Calculations with PET-OMAD-S in UPET are used to establish the share of Ga replaced by B that gives GaAs (zinc blende) an entropy at 298 K of 31.7 J/(K·mol of atoms), to within 0.8 J/(K·mol of atoms). No settings other than 0, 25, 50, 75 and 100 % are available for runs.

A first calculation is made at 25 %, with the result 29.9 J/(K·mol of atoms).

As the result is too low and a single run does not indicate the direction, a second calculation is performed at 75 %, yielding 20.8 J/(K·mol of atoms).

The change moved the value away from the target. A run on the other side, at 0 %, gives 33.8 J/(K·mol of atoms).

Although the target of 31.7 J/(K·mol of atoms) lies between the results for the adjacent settings 0 % and 25 %, both results are outside the tolerance, and the search is closed without a match. The closest value, 29.9 J/(K·mol of atoms), is obtained at 25 %. Interpolating linearly between the two results gives about 13 % for the target.